Candidates for a given band gap among crystals that contain indium

Among 17 crystals that contain indium, a crystal with a band gap of 1.70 eV, within 0.07 eV, is sought. Candidates are calculated one after the other with MS2 in GPAW. Prior to these calculations, all structures were relaxed with PBE.

The table below lists the known mean atomic mass of each candidate.

```
candidate           mean atomic mass (u)
BaNaIn3P4 (P-43m)                     70
AlIn3SbAs3 (Pmm2)                     90
AlGaIn6P8 (P1)                        65
GaInCu2O4 (P-3m1)                     47
Ga3In3SbP5 (Pm)                       69
Li4InAg3S4 (P-43m)                    50
CuInS2 (R3m)                          61
Ga5In3SbAsP6 (Cm)                     67
AlIn3P4 (P-43m)                       62
Al2GaInN4 (Pm)                        37
LiIn2Ir (Heusler)                    107
GaInAsP (Pmm2)                        73
AlGaInAs3 (Imm2)                      73
Y2GaInO6 (P-6m2)                      46
TiInAs2 (P3m1)                        78
AlGaInP3 (Imm2)                       51
GaInO3 (P6_3/mmc)                     47
```

For crystals that contain indium, it is known from earlier results that a higher mean atomic mass mostly goes with a smaller band gap. Candidates are chosen with this in mind.

A first calculation was made for TiInAs2, giving 0.00 eV. The value is too low. The search moves to a lower mean atomic mass. For Al2GaInN4, with 37 u, the result is 1.68 eV. This is the crystal that was looked for, and no further candidates are examined. In total, two runs were required.